### Finding a crystal with a given minimum direct gap among crystals that contain gallium

We seek, among 8 crystals that contain gallium, a crystal with a minimum direct gap of 2.50 eV. A deviation of 0.09 eV is accepted. Each candidate is calculated separately with LAK, using VASP.

Earlier calculations give the mean nearest-neighbour distance for every candidate. The following table lists them.

| candidate | structure | mean nearest-neighbour distance (Å) |
|---|---|---|
| GaAlAs2 | R3m | 2.49 |
| GaIn2AsP2 | P3m1 | 2.51 |
| ScGaN2 | P3m1 | 2.01 |
| GaIn3N4 | P3m1 | 2.10 |
| Ga2O3 | R3m | 1.96 |
| GaInAs2 | R3m | 2.55 |
| YGaN2 | R-3m | 2.27 |
| Sc2AlGaO6 | R3 | 1.96 |

Earlier results suggest a rule that holds for crystals that contain gallium. Where the mean nearest-neighbour distance is larger, the minimum direct gap is mostly smaller. We follow this rule in choosing candidates.

We begin with GaIn2AsP2. The result is 0.62 eV.

This is too low. The next candidate should have a smaller mean nearest-neighbour distance. We take YGaN2, with a mean nearest-neighbour distance of 2.27 Å. It gives 2.49 eV.

The search is complete after two runs. This is the crystal sought.